Search among crystals of space group C2/m for a given mean nearest-neighbour distance

Which of 9 crystals of space group C2/m has a mean nearest-neighbour distance of 2.30 Å, within 0.02 Å? The mean nearest-neighbour distance is calculated with PBE in CP2K, one candidate at a time. Known mean atomic masses of the candidates:

```
candidate  mean atomic mass (u)
Ga2O3                     37.49
LaMg2TaO6                 46.45
HfTi3N4                   47.26
HgPtSe2                  138.40
W3Mo2                    148.68
Si3Ge                     39.22
SnCO4                     32.45
ScAlN2                    24.99
Zr3CN2                    52.28
```

Earlier results show a pattern for crystals of space group C2/m. Those with a higher mean atomic mass mostly also have a larger mean nearest-neighbour distance, which guides the next pick. Calculated first, HfTi3N4 has a mean nearest-neighbour distance of 2.11 Å. Too low, so next is Zr3CN2, with its higher mean atomic mass (52.28 u). It comes out at 2.31 Å. The result for Zr3CN2, 2.31 Å, is within tolerance. In all, two runs.